**Finding the biaxial strain in the (111) plane at which ScRu (CsCl type) reaches a target Fermi velocity**

Problem: for ScRu (CsCl type), which biaxial strain in the (111) plane brings the Fermi velocity to 4.99 ×10⁵ m/s within 0.02 ×10⁵ m/s? Each trial is an LDA calculation in FLEUR. All crystal structures had first been relaxed with PBEsol. The available settings are limited to 0, +1, +2 and +3 %.

The first run, at +1 %, gives 5.24 ×10⁵ m/s.

One run above the target fixes no direction, so a second is made at +2 %, giving 5.12 ×10⁵ m/s.

The last two runs, joined by a straight line, meet the target at about +3.1 %. At +3 %, the nearest setting, the result is 5.00 ×10⁵ m/s.

This matches 4.99 ×10⁵ m/s within the tolerance, which ends the search.

For reference, all runs of this exercise are tabulated below in the order performed.

| strain (%) | mean Fermi velocity (×10⁵ m/s) |
|---|---|
| 1 | 5.24 |
| 2 | 5.12 |
| 3 | 5.00 |